optB88-vdW calculations in CP2K are used to identify, among 8 crystals that contain calcium, a crystal whose transverse speed of sound equals 1.27 km/s within 0.09 km/s. One candidate is calculated at a time.

The mean atomic mass of each candidate, known beforehand, is listed below.

```
candidate,mean atomic mass (u)
CaTiO3 (cubic perovskite),27.2
CaS (rock salt),36.1
CaCdAu2 (Heusler),136.6
SrCa3 (Cu3Au type),52.0
SrCa2As2 (P-3m1),63.5
Ca3Tl2Cd (P-3m1),106.9
Ca6BiSbN2 (Fm-3m),59.9
CaSnO3 (cubic perovskite),41.4
```

The choice of candidates is guided by earlier results for crystals that contain calcium, in which those with a higher mean atomic mass mostly show a lower transverse speed of sound.

CaS is calculated first and gives 4.07 km/s.

A higher mean atomic mass is sought next because the value is too high, and CaCdAu2, with a mean atomic mass of 136.6 u, gives 1.30 km/s.

This crystal is therefore the one sought, and the search was ended after two runs.